At which strain along [010] under uniaxial stress does the transverse strain of PtGe (Pnma) reach 0.793 %, within 0.070 %? Calculations with PBE in VASP are used to answer this question. Calculations are available only at the following settings: -2, -1, +1 and +2 %.

A first calculation at +2 % yields −0.727 %. It is well established that a crystal that is stretched in one direction usually shrinks across it. As the current result was too low, the setting +1 % was the sensible next choice, and it returned −0.360 %. A straight line through the previous two results meets the target at approximately −2.1 %. Running at the nearest available setting, −2 %, gives 0.769 %. That is close enough to the target of 0.793 %, so the search stops after three runs.

For reference, all of the runs discussed so far are collected in the following table, in the sequence in which they were made.

```
strain (%)  transverse strain (%)
2                          −0.727
1                          −0.360
−2                          0.769
```